The study seeks the biaxial strain in the (001) plane at which In2CO (P4/mmm) has an in-plane stress of -4.34 GPa, within 0.40 GPa. We run MACE-MPA-0 in MACE 0.3.16 to find it. Runs are available at -2, -1, +1 and +2 % and at no other setting.

We start at +1 % and obtain 1.69 GPa. With the value too high, the study turns to the side that the physics favours, because more stretching needs more tensile stress. It runs -1 % and obtains -2.04 GPa. The last two runs define a straight line that hits the target at about -2.2 %. We calculate at the nearest available setting, -2 %, which gives -4.59 GPa. That meets the target of -4.34 GPa within the tolerance, and the search stops after three runs.